The mean nearest-neighbour distance of crystals of space group P3m1 and the search for a set value

The search covers 12 crystals of space group P3m1. Target: a mean nearest-neighbour distance of 2.36 Å, within 0.03 Å. Each run is one PBE calculation in VASP for one candidate. The table below gives the mean atomic mass of all candidates. These values are known beforehand.

\begin{tabular}{lr}
\hline
candidate & mean atomic mass (u) \\
\hline
Zn6SeS5 & 53 \\
Si3Ge5 & 56 \\
Al2Ga4PN5 & 36 \\
Mg2SeS & 40 \\
Mg2ZnCdAgAu & 89 \\
In3CoCu & 93 \\
HfSi2Ge3 & 75 \\
Hf5TaC4 & 112 \\
GaAl3N4 & 26 \\
MnRhBiAs & 110 \\
HfVWC3 & 75 \\
Ga2AsP & 61 \\
\hline
\end{tabular}

In crystals of space group P3m1, mean atomic mass and mean nearest-neighbour distance mostly rise together: a higher mean atomic mass goes with a larger mean nearest-neighbour distance. Earlier results show this, and we use it here.

We start with Al2Ga4PN5. The result is 1.98 Å. Since the result is too low, we choose a crystal with a higher mean atomic mass. This is HfSi2Ge3, at 75 u. Its result is 2.46 Å. A straight line through the last two results reaches the target at a mean atomic mass near 67 u. The closest candidate still left is Ga2AsP (61 u), which gives 2.41 Å. From a straight line through the two most recent points, a mean atomic mass of about 47 u is expected to meet the target. Among those left, Zn6SeS5 (53 u) is nearest, and its result is 2.37 Å. This crystal meets the target of 2.36 Å. The search ends after four runs.